This search runs through 9 films with (110) faces that contain fluorine one by one. It stops at an electron affinity of 0.891 eV, within 0.200 eV. All calculations use r2SCAN in VASP 6.6.1.

The mean nearest-neighbour distance of every candidate is known from earlier calculations. It is listed below.

```
candidate       crystal structure    film  mean nearest-neighbour distance (Å)
Rb2SiF6(110)                Fm-3m   8.9 Å                               1.9681
LiF(110)                rock salt   7.2 Å                               1.9145
SrF2(110)                fluorite  12.2 Å                               2.4602
CsKF2(110)                 P4/mmm  11.4 Å                               2.7389
Cs2PtF6(110)                Fm-3m   9.5 Å                               2.2077
NaF(110)                rock salt  11.3 Å                               2.2526
Rb2NaCoF6(110)              Fm-3m   6.1 Å                               2.1139
ZnF2(110)                  rutile  13.6 Å                               1.9885
RbNaF2(110)                P4/mmm   7.9 Å                               2.4367
```

The choice is guided by earlier results for films with (110) faces that contain fluorine. There, a larger mean nearest-neighbour distance usually means a smaller electron affinity.

The search starts with Cs2PtF6(110). The result is 4.052 eV. The result is too high. Next is CsKF2(110), with a larger mean nearest-neighbour distance (2.7389 Å). It gives 0.311 eV. Too low. RbNaF2(110), with a smaller mean nearest-neighbour distance of 2.4367 Å, comes next. It yields 0.543 eV. That is too low. The next candidate has a smaller mean nearest-neighbour distance: NaF(110), at 2.2526 Å. It gives 0.745 eV. The result matches 0.891 eV. This crystal is the answer.